**Finding a target effective electron mass among crystals that contain cadmium**

It is to be determined which of 15 crystals that contain cadmium reaches an effective electron mass of 0.17 mₑ, with a tolerance of 0.01 mₑ. The calculations are run one candidate at a time in VASP 6.6.1, with PBEsol.

Values of band gap, known for each candidate from previous calculations, are summarised in the following table.

| candidate | structure | band gap (eV) |
|---|---|---|
| Be2Cd2TeSe3 | P3m1 | 1.108 |
| Zn3Cd3Te4Se2 | Pm | 0.331 |
| Cd7HgSe8 | Cm | 0.312 |
| SrCd3F8 | Pm-3m | 3.382 |
| Mg2ZnCdO4 | Amm2 | 1.452 |
| ZnAlCdAgS4 | I-4 | 1.503 |
| KCdCuS2 | I-4m2 | 0.869 |
| SrCd4S5 | R-3m | 0.778 |
| Mg3Cd3Se2S4 | Cm | 0.509 |
| MgCd2Te2Se | Cm | 0.990 |
| MgZnCd2Te3Se | P1 | 1.044 |
| Li2CdSnS4 | I-42m | 1.858 |
| Cd4Te3S | P-43m | 0.521 |
| MgZn6CdO8 | Cm | 0.755 |
| RbCdBr3 | cubic perovskite | 0.698 |

For crystals that contain cadmium, earlier results indicate that the effective electron mass is mostly larger when the band gap is larger. This trend was applied when selecting candidates. The search is started with MgZnCd2Te3Se. Its effective electron mass is found to be 0.09 mₑ. Since the value is too low, a larger band gap is looked for. ZnAlCdAgS4 (1.503 eV) is chosen and gives 0.18 mₑ. The target of 0.17 mₑ is met within the tolerance, so this crystal is the one that was looked for.